At what biaxial strain in the (001) plane does the density of HfSnO4 (Cmmm) come to 7.78 g/cm³, within 0.01 g/cm³? Calculations with PBE in VASP answer this. The available settings are limited to -1, -0.5, 0, +0.5 and +1 %.

Starting at 0 %, the result is 7.89 g/cm³. Our current value is too high, and stretching a crystal usually lowers its density. The search therefore moves to +0.5 %, which gives 7.84 g/cm³. Drawing a straight line through the last two results, we expect the target near +1.10 %. We take the closest available setting, +1 %, and get 7.78 g/cm³. The result falls within the tolerance, so the search is finished after three runs.

For reference, here are all of these runs again, in the order they were carried out.

```
strain (%)	density (g/cm³)
0	7.89
0.5	7.84
1	7.78
```